Question: at which thickness of a film with (11-20) faces does the minimum direct gap of MgZnTe2 (P3m1) reach 2.32 eV, within 0.04 eV? Calculations with PBEsol in VASP are used to find out. Runs can be done only at 4.4, 6.6, 8.8 and 11 Å.

Run 1, at 8.8 Å, yields 2.24 eV. With the value below target, the next run goes to 11 Å to see the trend. It gives 2.08 eV. Since the value moved away from the target, 6.6 Å on the opposite side is tried: 2.35 eV. This meets the target of 2.32 eV. Search ends.